Goal: a Young's modulus of 72.90 GPa, within 10.00 GPa. Candidates: 11 crystals of space group Amm2. Method: PET-OMAD-S in UPET, one candidate per run.

Earlier calculations give the mean nearest-neighbour distance of each candidate:

| candidate | mean nearest-neighbour distance (Å) |
|---|---|
| HfTi3Si8 | 2.4970 |
| TaW3N4 | 2.1780 |
| La2Hg3Pt3 | 2.8767 |
| Ba2GeSn5 | 3.0980 |
| Ti2Ru3MoSi3 | 2.4683 |
| ZrHf3As3C | 2.4686 |
| Cd4Te3Se | 2.7252 |
| Ag7Au2Sn3 | 2.8724 |
| VW2CN2 | 2.1338 |
| WMoO5 | 1.8960 |
| BaBC7 | 1.6113 |

Earlier results for crystals of space group Amm2 show that a larger mean nearest-neighbour distance mostly goes with a lower Young's modulus. This guides the choice.

We start with Ti2Ru3MoSi3. The result is 239.46 GPa. Since the result is too high, we choose a crystal with a larger mean nearest-neighbour distance. This is La2Hg3Pt3, at 2.8767 Å. Its result is 68.09 GPa. The result is within the tolerance of the target. We have found the crystal.